# Finding the biaxial strain in the (0001) plane at which Ba2NF (P-3m1) reaches a target effective electron mass

To find the biaxial strain in the (0001) plane that gives Ba2NF (P-3m1) an effective electron mass of 0.317 mₑ (within 0.001 mₑ), I ran a series of PW91 calculations in FLEUR. For the structures themselves, a relaxation with PBE was done first, and these calculations start from it. Runs can be set up at 0, +1.5, +3 and +4.5 %, but not at any setting other than these.

At 0 % the result is 0.695 mₑ.

The first run used a setting at one end of the range, and its value came out too high. That leaves only the settings on one side, so the next run uses +3 %. It gives 0.317 mₑ. This result is close enough to 0.317 mₑ, and the search ends after two runs.